This entry seeks the thickness of a film with (110) faces at which NiAu (P4/mmm) has a net spin moment per atom of 0.27 μB. A deviation of 0.01 μB is accepted. The runs use PBE in SIESTA 5.4.2. Runs are available only at the following settings: 4.2, 6.3, 8.3 and 10.4 Å.

Run one is at 4.2 Å. It gives 0.30 μB.

The opening run used the extreme setting at one end. Its value lay above the target. The remaining candidates all lie on one side of it. Of these, 6.3 Å comes next. It yields 0.27 μB.

The result matches the target of 0.27 μB within the tolerance. The search stops after two runs.